Calculations with HSE06@PBE in GPAW 26.7.0 are used to determine the biaxial strain in the (001) plane at which the minimum direct gap of CsGaS2 (C2/c) equals 4.084 eV, within 0.009 eV. Before the values were computed, the structures were relaxed with PBE. Calculations can be carried out at the following settings only: -2.4, -1.2, 0, +1.2 and +2.4 %.

The first run, at +1.2 %, gives 3.997 eV.

As the result lies too low and one run gives no direction, a second calculation is carried out at +2.4 %. It yields 3.957 eV.

From a linear estimate based on the last two results, the target should be reached near -1.4 %. The run is therefore made at -1.2 %, the closest setting available, and 4.086 eV is obtained.

This is within the tolerance, and the search is ended.